### Shear strain ε_xy required for a given energy above the undeformed crystal of BeSe (zinc blende)

For BeSe (zinc blende), the shear strain ε_xy is varied until the energy above the undeformed crystal equals 4.1 meV/atom within 0.3 meV/atom. Each run uses PBEsol in the unnamed plane-wave code. The available settings are restricted to +0.29, +0.57, +0.86, +1.14, +1.43, +1.71 and +2 %.

Run 1 is made at +1.14 %. Result: 1.8 meV/atom. The current value is too low. Since the energy rises as the crystal is deformed further, the next run moves to +2 %, which gives 5.7 meV/atom.

The results at +1.14 % and +2 % bracket the target. The next run, at +1.71 %, gives 4.1 meV/atom. With this result inside the tolerance of the target, the search is complete.